A screen of crystals that contain platinum for a chosen minimum direct gap

We search 12 crystals that contain platinum for one with a minimum direct gap of 1.08 eV to within 0.02 eV, running r2SCAN calculations in VASP 6.6.1 one candidate at a time. The geometries used here come from an earlier relaxation with rev-vdW-DF2.

Below, each candidate is listed with its mean atomic mass, which we already know.

| candidate | mean atomic mass (u) |
|---|---|
| HfPtSe4 (P2_1/m) | 114.9 |
| ZrPtSe4 (P2_1/m) | 100.4 |
| PtSn2Se5S (Cm) | 95.5 |
| Pt2SeS3 (P3m1) | 94.2 |
| PtSO (P3m1) | 81.0 |
| ZnPtO2 (P4/nmm) | 73.1 |
| PtSnSe4 (P2_1/m) | 104.9 |
| PtSn4Se8S2 (P3m1) | 91.1 |
| HfPtS4 (P2/m) | 83.6 |
| ZrPtS4 (P2/m) | 69.1 |
| HfPtSe2S2 (Pm) | 99.3 |
| PtSnP2Se6 (C2) | 85.0 |

Earlier results for crystals that contain platinum show that those with a higher mean atomic mass mostly have a smaller minimum direct gap. We use this to guide the choice.

Our first calculation is for PtSn4Se8S2, and it gives a minimum direct gap of 1.05 eV.

That is too low, so the next candidate should have a lower mean atomic mass: PtSnP2Se6, with 85.0 u. It gives 0.88 eV.

The result for PtSnP2Se6 moved away from the target, against the rule of thumb, so the mean atomic mass is not all that counts. The search goes on. Since the result is below the target, we pick a crystal with a lower mean atomic mass, namely ZnPtO2 (73.1 u). It gives 1.07 eV.

This is close enough, so the search ends with this crystal after three runs.